# The formation energy across crystals of four elements and the search for a desired value

The question is which of 13 crystals of four elements has a formation energy of −0.748 eV/atom, to within 0.030 eV/atom. The formation energy is calculated for one candidate at a time with the unnamed code at the PBE+D3(BJ) level.

The table below lists the volume per atom of each candidate, taken from calculations carried out previously.

```json
[
  {"candidate": "Nb3WSe4S4", "structure": "P1", "volume per atom (Å³)": 19.8},
  {"candidate": "W2MoSe2S4", "structure": "Cm", "volume per atom (Å³)": 18.3},
  {"candidate": "W3MoTeSe7", "structure": "Pm", "volume per atom (Å³)": 20.9},
  {"candidate": "TaBiTe2Se2", "structure": "P3m1", "volume per atom (Å³)": 26.1},
  {"candidate": "WMo3Se2S6", "structure": "Pm", "volume per atom (Å³)": 18.0},
  {"candidate": "TaSn2SeS5", "structure": "Cm", "volume per atom (Å³)": 22.9},
  {"candidate": "Ta2Mo2Te3S5", "structure": "Cm", "volume per atom (Å³)": 20.3},
  {"candidate": "BiSb3Te4Se2", "structure": "Cm", "volume per atom (Å³)": 30.3},
  {"candidate": "Sb2PI2Cl", "structure": "Pmc2_1", "volume per atom (Å³)": 29.8},
  {"candidate": "Bi2Sb2Te3S3", "structure": "C2/m", "volume per atom (Å³)": 28.9},
  {"candidate": "In4Te2SeS", "structure": "P3m1", "volume per atom (Å³)": 31.6},
  {"candidate": "PtWTe2S2", "structure": "P-6m2", "volume per atom (Å³)": 21.0},
  {"candidate": "ZnPbTeSe", "structure": "Pmm2", "volume per atom (Å³)": 29.2}
]
```

In earlier results for crystals of four elements, the volumes per atom and formation energies have mostly risen together, a larger volume per atom usually meaning a higher formation energy. The selection follows this pattern.

First in line is WMo3Se2S6, with a calculated formation energy of −0.914 eV/atom. Being too low, the result points towards a larger volume per atom. The choice falls on PtWTe2S2 (21.0 Å³), which gives 0.027 eV/atom. On a linear estimate from the last two results, the target corresponds to a volume per atom of roughly 18.5 Å³. The closest remaining candidate is W2MoSe2S4, at 18.3 Å³, which yields −0.843 eV/atom. A linear estimate places the target at a volume per atom of about 18.6 Å³, and the remaining candidate nearest to it is Nb3WSe4S4, whose volume per atom is 19.8 Å³. Its result is −0.945 eV/atom. That Nb3WSe4S4 moves the result away from the target indicates that the volume per atom is only a partial guide. The search is continued. To raise the result, a candidate with a larger volume per atom is needed, and W3MoTeSe7 (20.9 Å³) is calculated next, giving −0.441 eV/atom. Joining the last two results by a straight line suggests a volume per atom near 20.2 Å³. Among those left, Ta2Mo2Te3S5 (20.3 Å³) is the nearest and gives −0.766 eV/atom. Ta2Mo2Te3S5 meets the target with −0.766 eV/atom, after six runs.